This search concerns Ba2TlPCl2 (P-6m2): which biaxial strain in the (0001) plane brings its mean nearest-neighbour distance to 3.2527 Å, within 0.0040 Å? Each run is a calculation with MS2 in GPAW. Only the settings 0, +1.5, +3 and +4.5 % are available for runs.

The search begins at 0 %, with a result of 3.2063 Å. It is known that stretching a crystal usually moves its atoms apart. With the current value too low, this points to +3 % as the next setting, which gives 3.2516 Å. Since this is within the tolerance, the search is closed, having taken two runs in total.